**Determination of the biaxial strain in the (110) plane at which Hf3TiCN3 (P4mm) attains a target in-plane stress**

The question addressed here was at which biaxial strain in the (110) plane the in-plane stress of Hf3TiCN3 (P4mm) would equal -6.916 GPa to within 1.000 GPa. It was answered with MACE-MPA-0 calculations in MACE 0.3.16. The grid of settings comprised -2, -1, +1 and +2 % only.

A first calculation was made at +2 % and gave 10.395 GPa. Because more stretching needs more tensile stress, and the result up to that point was too high, -1 % was chosen next. It gave -6.312 GPa. This lay close enough to the target of -6.916 GPa, and the search stopped after two runs.